**Worked example: a target band gap among crystals that contain gallium**

Find, among 12 crystals that contain gallium, one with a band gap of 1.38 eV within 0.10 eV. Each candidate is calculated in turn with PBEsol in Quantum ESPRESSO 7.5.

Start from formation energy, known for each candidate from earlier calculations.

```json
[
  {"candidate": "AlGa5As3P2N", "structure": "Pm", "formation energy (eV/atom)": -0.281},
  {"candidate": "Al3Ga2As3P2", "structure": "Cm", "formation energy (eV/atom)": -0.423},
  {"candidate": "La4GaAgO8", "structure": "C2/m", "formation energy (eV/atom)": -2.703},
  {"candidate": "GaInSbAs", "structure": "Pmn2_1", "formation energy (eV/atom)": -0.139},
  {"candidate": "AlGa2BN4", "structure": "Pm", "formation energy (eV/atom)": -0.812},
  {"candidate": "Ga2In2Sb3P", "structure": "Amm2", "formation energy (eV/atom)": -0.091},
  {"candidate": "ZnGa6SiN8", "structure": "Pm", "formation energy (eV/atom)": -0.643},
  {"candidate": "YAl2GaN4", "structure": "P2/m", "formation energy (eV/atom)": -1.028},
  {"candidate": "Sc2GaN3", "structure": "P-3m1", "formation energy (eV/atom)": -1.439},
  {"candidate": "YAl2GaO6", "structure": "R3", "formation energy (eV/atom)": -2.868},
  {"candidate": "Sc4GaInN6", "structure": "Pm", "formation energy (eV/atom)": -1.360},
  {"candidate": "GaCoAgSb", "structure": "Pmn2_1", "formation energy (eV/atom)": 0.027}
]
```

Earlier results for crystals that contain gallium show that a higher formation energy mostly goes with a smaller band gap. This guides the choice.

1. First, Sc2GaN3. Its band gap comes out as 0.72 eV.
2. The result is below the target, so we move to a lower formation energy and take La4GaAgO8, at −2.703 eV/atom. Result: 1.47 eV.

This is the crystal sought, found after two runs.